The question is at which biaxial strain in the (001) plane the density of Si2GeO6 (C2) reaches 2.963 g/cm³, within 0.004 g/cm³. I answered it with rigid-ion Morse calculations in LAMMPS 22 Jul 2025. The setup allows runs at -0.5, 0, +0.5 and +1 % and at no other settings.

The first run, at −0.5 %, gives 3.045 g/cm³. The value so far is too high. Since stretching a crystal usually lowers its density, the next run was 0 %, which gave 3.018 g/cm³. From a straight line through the last two points, the target falls at about +1.02 %. At +1 %, the nearest setting, the result is 2.962 g/cm³. This meets the target of 2.963 g/cm³ within the tolerance, and the search stops after three runs.